Calculations with PET-OMat-S in UPET are used to identify, among 12 crystals of three elements, a crystal with a mean nearest-neighbour distance of 2.5133 Å, within 0.0200 Å. Candidates are taken one at a time.

The candidates and their known mean atomic mass are listed below.

| candidate | structure | mean atomic mass (u) |
|---|---|---|
| TlMo6Te8 | R-3 | 120.06 |
| FeTeO4 | Cmmm | 41.24 |
| CoNiSi4 | C2/m | 38.33 |
| Nb3Al7Ru2 | Fmmm | 55.81 |
| Nb3CS2 | P-3m1 | 59.14 |
| MnNi2Si | Pm-3m | 50.10 |
| ScAuSn | half-Heusler | 120.21 |
| Cd3SeS2 | P-3m1 | 80.05 |
| In2CoCu | P-6m2 | 88.03 |
| La2BiSb | P4/mmm | 152.14 |
| CoNiCu2 | I-4m2 | 61.18 |
| Hf4TiC5 | Immm | 82.19 |

Among crystals of three elements, earlier calculations indicate that those with a higher mean atomic mass generally also have a larger mean nearest-neighbour distance, and the selection was made on this basis.

The search begins with Nb3CS2, which gives 2.4001 Å. The value falls short of the target. The next candidate therefore has a higher mean atomic mass: Cd3SeS2, at 80.05 u, which gives 2.7805 Å. A straight line through the last two results puts the target at a mean atomic mass of about 65.36 u. Of the remaining candidates, CoNiCu2 comes nearest, with 61.18 u, and gives 2.5154 Å. Its value lies within the tolerance, and it is thus the crystal sought.